For W2SeS3 (Cm), the biaxial strain in the (100) plane required for a band gap of 0.98 eV within 0.02 eV is located by successive LDA runs in GPAW. All structures had been relaxed with r2SCAN+D3(BJ) prior to these calculations. Calculations are available only at the following settings: -1.2, 0, +1.2 and +2.4 %.

The search starts at 0 %, giving 0.92 eV. This is below the target. A second run at −1.2 % establishes the direction and gives 0.97 eV. This lies within the tolerance, and the search ends.